Among 13 crystals of space group I-4m2, we search for one with a minimum direct gap of 4.0 eV, within 0.2 eV. Candidates are calculated one at a time with rSCAN in VASP. Structural relaxation preceded these calculations and was done with PBE.

The candidates, with their known mean atomic mass:

| candidate | mean atomic mass (u) |
|---|---|
| Al3SbAs2 | 58.8 |
| GeO2 | 34.9 |
| LaTi2TaO8 | 45.3 |
| KAlH4 | 11.7 |
| HfSi2SnO8 | 40.1 |
| RbAlH4 | 19.4 |
| AlGa4Sb5 | 91.5 |
| HfSi2PbO8 | 47.5 |
| AlGa4As5 | 68.0 |
| LaTaGe2O8 | 49.4 |
| AlGa4P5 | 46.1 |
| MgHg2Te2Se | 126.6 |
| Al3Ga2As5 | 59.5 |

The choice is guided by earlier results for crystals of space group I-4m2: where the mean atomic mass is higher, the minimum direct gap is mostly smaller. The search begins with MgHg2Te2Se, at 0.4 eV. This is too low, so a crystal with a lower mean atomic mass is next: Al3SbAs2, at 58.8 u. It gives 1.5 eV. Too low, so we move to a lower mean atomic mass: KAlH4, with 11.7 u, gives 4.6 eV. A linear estimate from the last two results gives a mean atomic mass of about 20.8 u. The closest remaining candidate, RbAlH4 at 19.4 u, yields 4.8 eV. Against the rule of thumb, RbAlH4 moved the result away from the target. The mean atomic mass is not all that counts, and the search goes on. To lower the result, GeO2 is chosen for its higher mean atomic mass of 34.9 u. It gives 3.9 eV. The result meets the target of 4.0 eV within tolerance, and the search ends with this crystal after five runs.